For 8 crystals of space group C2/m that contain chlorine, the aim was to find one with a band gap of 2.81 eV, within 0.07 eV. The band gap was obtained one candidate at a time, with PBE+D4 in CP2K 2026.2. The mean atomic mass is already known for every candidate and is listed below:

<table>
<tr><th>candidate</th><th>mean atomic mass (u)</th></tr>
<tr><td>NaAg4Cl5</td><td>63.17</td></tr>
<tr><td>Ba4P2ClF</td><td>83.21</td></tr>
<tr><td>AuBiCl4</td><td>91.29</td></tr>
<tr><td>LiBiCl4</td><td>59.62</td></tr>
<tr><td>CaMgCl4</td><td>34.36</td></tr>
<tr><td>AgBiCl4</td><td>76.44</td></tr>
<tr><td>CuBiCl4</td><td>69.05</td></tr>
<tr><td>LiAg4Cl5</td><td>61.57</td></tr>
</table>

For crystals of space group C2/m that contain chlorine, a higher mean atomic mass has been found in earlier results to go mostly with a smaller band gap. The choice was guided by this.

For CaMgCl4, the first candidate, the band gap came out as 4.76 eV. To bring the result down, LiBiCl4 was taken next, as its mean atomic mass of 59.62 u is higher. It gave 2.84 eV. This crystal is therefore the one that was looked for, and the search was ended there.